### Using pressure to adjust the band gap of AlIn5P6 (P-4m2)

Calculations with PBEsol in VASP are used to answer one question: at which pressure does AlIn5P6 (P-4m2) reach a band gap of 0.995 eV, within 0.020 eV? Only a fixed set of settings can be run: 0, 1.5, 3 and 6 GPa.

Our first run is at 0 GPa. It yields 0.884 eV. The opening run, at one extreme of the settings, fell short of the target. Because of this, only settings on one side are left. We try 1.5 GPa next and obtain 0.998 eV. The result lies within the tolerance, so no further runs are needed. If we interpolate between the runs, 0.995 eV is reached exactly at roughly 1.46 GPa.